Tuning the density of InN (wurtzite) by means of the biaxial strain in the (0001) plane

For InN (wurtzite), we look for the biaxial strain in the (0001) plane giving a density of 7.05 g/cm³, accepting results within 0.01 g/cm³. The calculations use LDA in Quantum ESPRESSO. Only the settings -0.8, 0, +0.8 and +1.6 % are available for runs in this workflow.

The first run, at +0.8 %, gives 7.07 g/cm³. Because stretching a crystal usually lowers its density and the current value is too high, the workflow selects +1.6 % as the next setting. It returns 7.01 g/cm³. As the neighbouring settings +0.8 % and +1.6 % bracket 7.05 g/cm³ but both miss the tolerance, the search closes without a result. The nearest value is 7.07 g/cm³, obtained at +0.8 %, and a straight line between the two results meets the target at approximately +1.07 %.